This entry finds the share of Ga replaced by Al at which the volume per atom of ZnGa4CdO8 (F-43m) reaches 10.53 Å³, within 0.05 Å³. Calculations with PBEsol in VASP supply each value. Only the settings 0, 25, 50, 75 and 100 % are available for this search.

The first run, at 75 %, gives 10.27 Å³. Too low so far. Since one run cannot show the direction, the search tries 50 % next, which gives 10.51 Å³. This result is close enough to 10.53 Å³, and the search ends after two runs.